## Matching a desired mean nearest-neighbour distance within crystals that contain bromine

Which of 11 crystals that contain bromine has a mean nearest-neighbour distance of 3.12 Å, within 0.03 Å? To answer this, the mean nearest-neighbour distance is calculated candidate by candidate at the PBEsol level using GPAW. For each candidate, the mean atomic mass is available in advance and is shown below.

<table>
<tr><th>candidate</th><th>mean atomic mass (u)</th></tr>
<tr><td>Cs2Au2Br3Cl3 (Fmm2)</td><td>100.58</td></tr>
<tr><td>Rb4PBr (P-6m2)</td><td>75.46</td></tr>
<tr><td>Cs3MgBr5 (I4/mcm)</td><td>91.39</td></tr>
<tr><td>K2ScTlBr6 (Fm-3m)</td><td>80.70</td></tr>
<tr><td>NaTiBrN (R3m)</td><td>41.19</td></tr>
<tr><td>CsHgBr3 (P6_3/mmc)</td><td>114.64</td></tr>
<tr><td>Zn4GeBr4 (P-43m)</td><td>72.64</td></tr>
<tr><td>Cs2SnPbI5Br (Pmmm)</td><td>130.61</td></tr>
<tr><td>LiBr (wurtzite)</td><td>43.42</td></tr>
<tr><td>CsSrBr3 (Pnma)</td><td>92.05</td></tr>
<tr><td>Cs2SnPbBr6 (Fm-3m)</td><td>107.12</td></tr>
</table>

Among crystals that contain bromine, previous calculations show that a higher mean atomic mass generally accompanies a larger mean nearest-neighbour distance. The selection is informed by this correlation. The search starts with K2ScTlBr6, yielding 2.95 Å. With the value too low, a higher mean atomic mass is sought, and CsSrBr3 (92.05 u) is selected. It returns 3.12 Å. Agreement with 3.12 Å is achieved within the tolerance, identifying this crystal as the one sought.